Searching elemental crystals for a chosen longitudinal speed of sound

Question: which of 13 elemental crystals has a longitudinal speed of sound of 2.7 km/s, within 0.2 km/s? We calculate the longitudinal speed of sound one candidate at a time, using PET-OMAD-S in UPET 0.3.1.

For each candidate, the volume per atom is known from earlier calculations. The table lists these values.

```
candidate	volume per atom (Å³)
Al (fcc)	16.18
Re (fcc)	14.61
Sc (fcc)	23.56
Nb (Fd-3m)	18.25
Rh (R-3m)	13.48
Bi (Pm-3m)	33.33
Si (Ia-3)	17.96
Re (hcp)	14.56
Sr (fcc)	51.97
Sb (bcc)	25.94
Ge (I4/mmm)	24.22
Ag (fcc)	16.60
Cu (R-3m)	11.33
```

We pick candidates using earlier results for elemental crystals. In that group, a larger volume per atom mostly means a lower longitudinal speed of sound.

For Ge, the first candidate, we get 4.4 km/s. The result is above the target. The next candidate should have a larger volume per atom. We take Sb, whose volume per atom is 25.94 Å³, and get 3.4 km/s. Too high. We move to a larger volume per atom and try Bi (33.33 Å³). The result is 2.7 km/s. The result is close enough to the target. So this crystal is the one we wanted.